### Screening of crystals that contain indium for maximum zone-centre phonon frequency without LO shift

The search seeks, among 12 crystals that contain indium, one with a maximum zone-centre phonon frequency without LO shift of 508.80 cm⁻¹ to within 20.00 cm⁻¹, calculating each candidate in turn with PBE in the unnamed plane-wave code.

For each candidate, the volume per atom from earlier calculations is as follows.

| candidate | structure | volume per atom (Å³) |
|---|---|---|
| AlIn2As2N | Imm2 | 21.870 |
| MgIn3 | P4/mmm | 25.653 |
| Sc3Al2InN6 | P4mm | 10.914 |
| InNiCu2 | F-43m | 13.911 |
| KInF4 | I-4m2 | 18.129 |
| AlInBiAs | Pm | 31.117 |
| InF3 | R-3c | 16.422 |
| In5BiSb4 | I-4m2 | 37.229 |
| LiInO | P4/mmm | 13.840 |
| In2Ni3Sb2 | Cm | 18.420 |
| InAu3O2 | Pmma | 20.138 |
| AlIn3P4 | P-43m | 24.886 |

Candidates are selected according to a trend among crystals that contain indium: earlier results show that a larger volume per atom mostly goes with a lower maximum zone-centre phonon frequency without LO shift.

1. Calculation begins with MgIn3, whose maximum zone-centre phonon frequency without LO shift is 175.17 cm⁻¹.
2. Too low, so the search turns to a smaller volume per atom, choosing Sc3Al2InN6 (10.914 Å³), which gives 786.16 cm⁻¹.
3. A straight line through the last two results puts the target at a volume per atom of about 17.605 Å³. Of those left, KInF4 comes nearest (18.129 Å³) and gives 500.92 cm⁻¹.

It is thus the crystal sought, found after three runs.